Which of these 9 crystals of space group R3m reaches an elastic constant C12 of 120 GPa? A miss of up to 4 GPa is allowed. We compute the elastic constant C12 of one candidate after another, using PET-MAD-S 1.6 in UPET.

The table shows the mean nearest-neighbour distance for every candidate, taken from earlier calculations.

| candidate | mean nearest-neighbour distance (Å) |
|---|---|
| Al4GaSbAs4 | 2.474 |
| Na2Zr3Cl8 | 2.654 |
| Hf4TiC2N3 | 2.239 |
| ZrMoCN | 2.210 |
| Ag4PbP10 | 2.303 |
| Al2Ga3SbAs4 | 2.475 |
| Mg2AsI | 2.603 |
| TiWMoC2 | 2.108 |
| LiCuBrF | 2.145 |

Among crystals of space group R3m, a larger mean nearest-neighbour distance mostly goes with a lower elastic constant C12. We use this to choose the next candidate.

Al4GaSbAs4 comes first. Its elastic constant C12 is 40 GPa.

The result is below the target. We move to ZrMoCN, with a smaller mean nearest-neighbour distance of 2.210 Å. Its result is 196 GPa.

Drawing a straight line through the last two results suggests a mean nearest-neighbour distance of about 2.339 Å. Next is Ag4PbP10, which comes nearest with 2.303 Å. It returns 34 GPa.

The last two results, joined by a straight line, point to a mean nearest-neighbour distance of roughly 2.254 Å. Next: Hf4TiC2N3 (2.239 Å), result 119 GPa.

This is the crystal we were looking for.